**Finding the biaxial strain in the (10-10) plane that gives YGa2InO6 (R3) a desired density**

The aim here is to find the biaxial strain in the (10-10) plane at which YGa2InO6 (R3) has a density of 6.07 g/cm³ to within 0.01 g/cm³. We address this with SevenNet-0 in SevenNet 0.13.0. Runs are available at 0, +1, +2 and +3 % and at no other settings.

Our first calculation was done at +2 %. It yields 5.94 g/cm³. The value so far is too low. Since stretching a crystal usually lowers its density, the next run moved to 0 %, which gave 6.07 g/cm³. That result lies within the tolerance, and no further runs were needed. The search took two runs in total.